### The pressure needed for a given Fermi velocity of Ag (bcc)

This section finds the pressure at which the Fermi velocity of Ag (bcc) comes to 14.31 ×10⁵ m/s, within 0.02 ×10⁵ m/s, using calculations with AM05 in SIESTA. Calculations are available only at 0, 2.5, 5, 7.5 and 10 GPa.

A first run at 0 GPa yields 13.94 ×10⁵ m/s.

At the first setting, which lies at the edge of the range, the value was too low. The search continues on the only side left, with 5 GPa, and the result is 14.12 ×10⁵ m/s.

The last two runs, joined by a straight line, point to about 10.3 GPa. The nearest setting on offer is 10 GPa. It gives 14.31 ×10⁵ m/s.

This meets the target of 14.31 ×10⁵ m/s within the tolerance, which ends the search.

The table below lists all of these runs in the order in which they were made.

| pressure (GPa) | mean Fermi velocity (×10⁵ m/s) |
|---|---|
| 0 | 13.94 |
| 5 | 14.12 |
| 10 | 14.31 |